We search 11 crystals of space group Pmm2 for a maximum zone-centre phonon frequency without LO shift of 643.13 cm⁻¹, within 20.00 cm⁻¹, calculating one candidate at a time with PBEsol in the unnamed code. We begin from the mean nearest-neighbour distances obtained in earlier calculations, shown for each candidate in the table that follows.

```
candidate   mean nearest-neighbour distance (Å)
WMoSiC                                   2.2734
Ni2SiGe                                  2.3368
TiTa2NbN4                                2.1905
Sr3ZrSn2O9                               2.1838
Mg3HgTe3S                                2.6281
AlGa3Bi3N                                2.4809
Mg2TiSnO6                                1.9261
RuW2MoC4                                 2.1647
Nb3MoN4                                  2.1724
Ti2NbMoSi4                               2.6055
AlAsPN                                   2.0818
```

Since earlier results for crystals of space group Pmm2 show that a larger mean nearest-neighbour distance mostly comes with a lower maximum zone-centre phonon frequency without LO shift, we choose the next candidate with this in mind.

For the first candidate, WMoSiC, the calculation gives 569.67 cm⁻¹.

The value is too low. A smaller mean nearest-neighbour distance should help, so we take Sr3ZrSn2O9, whose mean nearest-neighbour distance is 2.1838 Å, and obtain 779.90 cm⁻¹.

Taking the last two results as points on a straight line places the target at a mean nearest-neighbour distance near 2.2421 Å. With 2.1905 Å, TiTa2NbN4 is the nearest remaining candidate. It gives 637.33 cm⁻¹.

This crystal satisfies the target of 643.13 cm⁻¹, which ends the search.